**Finding the biaxial strain in the (001) plane that gives BaAsF (Cmcm) the volume per atom we want**

We run UPET 0.3.1 with PET-MAD-S 1.6 on BaAsF (Cmcm) and change the biaxial strain in the (001) plane until the volume per atom lands on 24.0 Å³, within 0.1 Å³. We can only run calculations at -2, -1, 0, +1 and +2 %, so those are the settings we have to work with.

We start at -1 % and get 23.6 Å³.

Right now we are too low. Here the physics helps: stretching a crystal usually gives it more volume. That points us to 0 %, which gives 23.9 Å³.

We are within the tolerance now, so we can stop. In total it takes two runs.